A shear modulus of 20.72 GPa, within 0.30 GPa, is the target for a search among 12 crystals that contain magnesium. The calculations use PET-MAD-S 1.6 in UPET 0.3.1, one candidate after another.

Each candidate's mean nearest-neighbour distance, as found in earlier calculations, appears in the table below.

| candidate | structure | mean nearest-neighbour distance (Å) |
|---|---|---|
| MgS | zinc blende | 2.45 |
| Mg3Te2Se | I-4m2 | 2.70 |
| Mg5Hg3SeS7 | P3m1 | 2.49 |
| Mg2Zn3Cd2HgTe8 | Cm | 2.70 |
| Mg2ZnCd2Hg3Te8 | Cm | 2.76 |
| CsMg4AsN2 | P4/mmm | 2.40 |
| MgAl2InSi2 | Pmn2_1 | 2.66 |
| Mg3Zn6Cd3Se8S4 | Cm | 2.43 |
| MgSnTeSe | P3m1 | 2.73 |
| Na2Mg2SbAs | Pccm | 2.86 |
| MgIn | R-3m | 3.06 |
| MgCu2SnTe4 | I-4 | 2.64 |

Among crystals that contain magnesium, a larger mean nearest-neighbour distance has mostly gone with a lower shear modulus in earlier results, and the search uses this as a guide.

The search starts with Na2Mg2SbAs, which gives 17.56 GPa. To raise the result, a crystal with a smaller mean nearest-neighbour distance is taken: MgSnTeSe (2.73 Å). Its result is 5.23 GPa. This goes against the rule of thumb: the value for MgSnTeSe lies further from the target. Other factors besides the mean nearest-neighbour distance play a part. Since the value lies below the target, Mg3Zn6Cd3Se8S4 is chosen next for its smaller mean nearest-neighbour distance of 2.43 Å. It yields 21.66 GPa. Drawing a straight line through the last two results gives a mean nearest-neighbour distance of about 2.45 Å. MgS, with 2.45 Å, lies nearest and yields 20.69 GPa. The result lies within the tolerance, so this crystal is the one sought. The search took four runs.